The question is which of 10 crystals of two elements has a shear modulus of 13.41 GPa, within 3.00 GPa. The shear modulus is calculated with PBE in VASP, for one candidate at a time. The following table collects known values. It lists the mean nearest-neighbour distance of each candidate, as found in earlier calculations.

| candidate | mean nearest-neighbour distance (Å) |
|---|---|
| MoSb (WC type) | 2.7407 |
| ScTe (rock salt) | 2.9483 |
| CoAg (P4/nmm) | 2.5690 |
| SiGe (Pmm2) | 2.3993 |
| SnC (rock salt) | 2.4000 |
| NiSi (NiAs type) | 2.3576 |
| Li3Ag (Fm-3m) | 2.7913 |
| GaBi (P4/mmm) | 3.3350 |
| Sr3Ca5 (I4/mmm) | 4.0356 |
| SnAs (rock salt) | 2.9027 |

The choice is guided by earlier results. For crystals of two elements, those with a larger mean nearest-neighbour distance mostly show a lower shear modulus. The search starts with SnC. It gives 98.50 GPa. The value is too high. So the search moves to a larger mean nearest-neighbour distance. The next candidate is GaBi (3.3350 Å), which gives 8.23 GPa. This falls short of the target. The next crystal, ScTe, has a smaller mean nearest-neighbour distance of 2.9483 Å. Its result is 27.95 GPa. The wanted mean nearest-neighbour distance lies between 2.9483 Å and 3.3350 Å, judging by the results and the rule that guided the search. No untried candidate falls in this range. The search therefore ends here, after three runs. The closest value was 8.23 GPa, for GaBi.